To identify which of 10 germanium-doped crystals has a substitution energy of 1.334 eV within 0.100 eV, we calculate the candidates one at a time with PBEsol in Quantum ESPRESSO. The following table gives the distance to the site's neighbours of each candidate as obtained in earlier calculations.

```
candidate  crystal structure                                                               defect  mean distance to neighbours (Å)
In2S3                   R-3c                                           Ge-doped, cell of 30 atoms                             2.54
AlPtMo6                 Pm-3                                           Ge-doped, cell of 32 atoms                             2.75
AlNi               CsCl type                                           Ge-doped, cell of 32 atoms                             2.46
VBS4                     I-4                                           Ge-doped, cell of 30 atoms                             2.25
SiO2                  P3_221                                           Ge-doped, cell of 27 atoms                             1.74
GaPbBO4                 Pnma                                           Ge-doped, cell of 28 atoms                             1.92
Al4As3P                 Pmm2  Ge-doped, −2.4% biaxial strain in the (001) plane, cell of 32 atoms                             2.42
Al5GaN6                 P3m1                                           Ge-doped, cell of 48 atoms                             1.97
AlInS3                   R32                                           Ge-doped, cell of 30 atoms                             2.54
MnCo2Si              Heusler                                           Ge-doped, cell of 32 atoms                             2.44
```

In earlier results for germanium-doped crystals, the substitution energy is mostly lower where the distance to the site's neighbours is larger. This guides which candidate we examine next.

The search begins with Ge-doped Al5GaN6, which yields 4.540 eV.

Since the result is too high, the next candidate has a larger distance to the site's neighbours. For Ge-doped AlPtMo6 (2.75 Å), we obtain 0.051 eV.

The value falls short of the target, and we choose Ge-doped MnCo2Si, whose distance to the site's neighbours is smaller at 2.44 Å. It gives 0.849 eV.

The straight line through the last two results meets the target at a distance to the site's neighbours of about 2.25 Å, so Ge-doped VBS4, with 2.25 Å, comes next. It gives 1.366 eV.

This crystal therefore matches the target of 1.334 eV, and the search stops after four runs.